Finding a target longitudinal speed of sound among crystals of four elements

Goal: a longitudinal speed of sound of 4.1 km/s, to within 0.1 km/s. The candidates are 13 crystals of four elements. PET-MAD-S 1.6 calculations in UPET are run for one at a time.

From earlier calculations, we already have the mean nearest-neighbour distance for each candidate:

```
candidate,mean nearest-neighbour distance (Å)
Zr4Al2CN (P-3m1),2.46
AlB5As2P4 (P3m1),1.97
TiTl2As2S6 (P-3),2.44
TiNbGeC (R3m),2.30
In6Sb3As2P (Cm),2.66
ZrHfTiN3 (P2/m),2.21
Ga4Te2SeS3 (Cm),2.37
ScInAg2S4 (P222_1),2.48
PdPtIr2Si4 (Pm),2.40
Al4GeSb2Se (I-42m),2.52
Zn2Cd2HgS5 (R3m),2.43
CdSn2PbS4 (P4/mmm),2.89
MgHgTeSe (Pmm2),2.68
```

We can use a trend here. Earlier results for crystals of four elements show that the longitudinal speed of sound is mostly lower where the mean nearest-neighbour distance is larger. This points to the next candidate. First up: Zr4Al2CN, with a longitudinal speed of sound of 6.8 km/s. The value is above the target. Next is CdSn2PbS4, with a larger mean nearest-neighbour distance of 2.89 Å. It gives 4.0 km/s. Close enough. This is the crystal with a result near 4.1 km/s, and no more candidates are needed.